### Finding the biaxial strain in the (001) plane for a target density in Sb6Te4Se3S2 (Cm)

We look for the biaxial strain in the (001) plane that brings the density of Sb6Te4Se3S2 (Cm) to 5.963 g/cm³ (tolerance 0.020 g/cm³), calculating with PET-OMat-S+D3(BJ) in UPET. Only the settings -2, -1, 0, +1 and +2 % are available for runs.

The search begins at 0 %, with a result of 6.055 g/cm³.

The value so far is too high. Since stretching a crystal usually lowers its density, the next setting is +1 %, which gives 5.970 g/cm³. This is within the tolerance, so the search ends.